The question here: at what strain along [001] under uniaxial stress does the volume per atom of MgZn2Se3 (Imm2) reach 23.980 Å³, within 0.020 Å³? We answer it with r2SCAN calculations in VASP 6.6.1. Only the settings 0, +1.5, +3 and +4.5 % can actually be computed here.

Starting at 0 %, we obtain 23.860 Å³. So far the result is too low. We know that stretching a crystal usually gives it more volume. That points us to +3 %, and this run gives 24.026 Å³.

Drawing a straight line through the last two results, we expect the target at about +2.2 %. At +1.5 %, the nearest setting we can use, the result is 23.943 Å³. So the search ends without a match. Between +1.5 % and +3 % the result crosses 23.980 Å³, yet both results miss the tolerance. We report +1.5 %, which gives 23.943 Å³, as the closest. A linear estimate puts the target at about +2.2 %.